We look among 10 crystals of space group C2/m that contain fluorine for one with a band gap on the k-point mesh of 2.56 eV, to within 0.20 eV. Each candidate is calculated separately with PBE+U in VASP. A gap below 0.1 eV counts as zero.

For each candidate we already have the formation energy from previous calculations, as listed here:

```
candidate    formation energy (eV/atom)
Na2ScCoF7                         -3.31
Rb2NaCo3F12                       -2.57
KNaNiF5                           -2.50
RbCrCoF6                          -2.87
V2NiAg2F14                        -2.37
Ba2Mg2NiF10                       -3.70
Ba2Mn2CoF10                       -3.33
K2Mn2O3F2                         -2.22
Cr4Cd2O9F2                        -1.92
NaHf2MnF11                        -3.84
```

For crystals of space group C2/m that contain fluorine, previous results indicate that the band gap on the k-point mesh mostly falls as the formation energy rises: a higher formation energy tends to mean a smaller band gap on the k-point mesh. The choice of candidate follows this trend. Starting with Ba2Mg2NiF10, we obtain 5.82 eV. Too high. We move to a crystal with a higher formation energy, namely Rb2NaCo3F12 (-2.57 eV/atom), which gives 1.94 eV. According to a straight line through the two most recent results, the target corresponds to a formation energy of about -2.75 eV/atom. The candidate closest to this value is RbCrCoF6, with -2.87 eV/atom, and it produces 2.69 eV. This is close enough to the target, and the search among the candidates ends here after three runs.